### Tuning the volume per atom of WMoO6 (P4mm) through the pressure

To find the pressure that gives WMoO6 (P4mm) a volume per atom of 13.467 Å³ (within 0.030 Å³), I ran VASP 6.6.1 with PBEsol at several settings. Keep in mind that the settings are limited to 0, 3, 6 and 9 GPa.

I started at 0 GPa. That gave 13.938 Å³.
So far the value is too high. Since pressure lowers the volume per atom, the next setting should be 3 GPa. It gives 13.675 Å³.
A straight line through the last two runs reaches the target at about 5.4 GPa. The nearest available setting is 6 GPa. It gave 13.455 Å³.
This lies within the tolerance of the target. The search took three runs.